The question considered is which pressure brings the volume per atom of Co2Ir (CdI2 type) to 11.2 Å³, with a tolerance of 0.1 Å³. It is answered by PBEsol calculations in VASP. Calculations are available only at the following settings: 0, 5, 10 and 20 GPa.

The run at 0 GPa, the first of the series, gives 11.9 Å³. As pressure lowers the volume per atom, and the value obtained so far was too high, the search continued with 5 GPa. The result was 11.7 Å³. A linear estimate from the last two results places the target near 17.5 GPa. The closest setting, 20 GPa, gives 11.2 Å³. With this result the target of 11.2 Å³ is met within the tolerance, and the search ends.